## A search over crystals that contain aluminium for a set shear modulus

Which crystal has a shear modulus of 25 GPa, within 1 GPa? There are 11 crystals that contain aluminium to choose from. We calculate the shear modulus for one at a time, with PET-MAD-S 1.6 in UPET. The table lists the volume per atom for each candidate. These values come from earlier calculations.

| candidate | structure | volume per atom (Å³) |
|---|---|---|
| AlWS4 | C2/m | 18.86 |
| Al7Sb6As | R3m | 28.57 |
| Al4Sb3As | P-43m | 27.81 |
| Al5AsP4 | R3m | 20.98 |
| Al4AsP3 | P-43m | 21.09 |
| Al5Sb2As3 | Imm2 | 25.42 |
| Nb2AlN3 | C2/m | 9.96 |
| ScAlIn4N6 | P3m1 | 14.51 |
| LiAlSn | half-Heusler | 22.04 |
| ZnAl2P2I2 | P1 | 27.55 |
| Al5SbAs3P | Cm | 23.61 |

Earlier results for crystals that contain aluminium show that those with a larger volume per atom mostly have a lower shear modulus. We use this to choose the next candidate.

1. Start with ZnAl2P2I2. Its shear modulus is 17 GPa.
2. We are too low. A crystal with a smaller volume per atom should help. Al5SbAs3P has 23.61 Å³ and gives 39 GPa.
3. A straight line through the last two results puts the target at a volume per atom of about 26.12 Å³. Of the crystals left, Al5Sb2As3 comes nearest, with 25.42 Å³. It gives 35 GPa.

After three runs, the search ends without a match for 25 GPa. The volume per atom we need lies between 25.42 Å³ and 27.55 Å³. This follows from the results and the rule that guided the search. No untried candidate lies in that window. The closest value we found was 17 GPa, for ZnAl2P2I2.